Here we search 11 crystals that contain chlorine for an effective electron mass of 1.13 mₑ. The tolerance is 0.03 mₑ. We calculate one candidate after the other with mBJ in VASP. The crystal structures were relaxed beforehand with a different method, r2SCAN. First, the band gap of every candidate. Earlier calculations give these values:

| candidate | structure | band gap (eV) |
|---|---|---|
| Cs2AgBiCl6 | Fm-3m | 2.68 |
| CsSrCl3 | cubic perovskite | 7.34 |
| RbKInAgCl6 | F-43m | 2.46 |
| Ba2Cl2O | Cmmm | 4.12 |
| LiCl | rock salt | 8.53 |
| Tl2AgBiCl6 | Fm-3m | 2.54 |
| Tl2SnCl6 | Fm-3m | 3.19 |
| Ca2Cl2O | Cmmm | 4.78 |
| Sr2Cl2O | Cmmm | 4.74 |
| Cs2LiLuCl6 | R-3m | 6.80 |
| CaCl2 | Pnnm | 6.69 |

Earlier results for crystals that contain chlorine show that those with a larger band gap mostly have a larger effective electron mass. We use this to guide the choice.

The first candidate is Tl2SnCl6. Its effective electron mass comes out as 0.65 mₑ. The result is too low. We move to a larger band gap and take CaCl2 (6.69 eV). It gives 1.13 mₑ. So the search ends here, after two runs. This is the crystal we wanted.